The goal is a mean nearest-neighbour distance of 1.8659 Å for ReO3 (ReO3 type), within 0.0009 Å. We change the biaxial strain in the (111) plane and calculate the mean nearest-neighbour distance with AM05, using Quantum ESPRESSO. You can run the calculation at -3, -2, -1 and 0 %, but at no other setting.

Run 1 is at -1 %. We get 1.8679 Å. The value so far is too high. Since stretching a crystal usually moves its atoms apart, we move to -2 %. It gives 1.8633 Å. No setting meets the tolerance. The neighbouring settings -2 % and -1 % give results on either side of 1.8659 Å. The better of the two is -1 %, at 1.8679 Å. Linear interpolation puts the target near -1.4 %.